# Finding the share of Au replaced by Ga that gives AuSn (NiAs type) the wanted lattice parameter c

We want to find the share of Au replaced by Ga that brings the lattice parameter c of AuSn (NiAs type) to 5.555 Å, within 0.010 Å. The lattice parameter c is calculated with r2SCAN, using the unnamed plane-wave code. The available settings are limited to 0, 6.25, 12.5 and 25 %, and no runs are possible between or beyond them.

The first run, at 25 %, gives 5.395 Å. The starting setting sat at the edge of what is available, and the value it produced is too low. That leaves only settings on one side. Running 6.25 % next gives 5.555 Å. This meets the tolerance, and no further runs are needed.